I want to know at which biaxial strain in the (0001) plane the density of Sn3Te2Se (P-3m1) reaches 6.422 g/cm³, within 0.010 g/cm³. I answer this with PBEsol calculations in VASP 6.6.1. The available runs cover -1.2, 0, +1.2 and +2.4 % and nothing in between.

The run at +2.4 % comes out at 6.366 g/cm³. At this point the value was too low, and it is known that stretching a crystal usually lowers its density. Following that, I tried 0 %, which gave 6.497 g/cm³. A linear estimate gives about +1.4 %. The nearest available setting is +1.2 %, and there the value is 6.429 g/cm³. That is close enough, so no further runs were needed.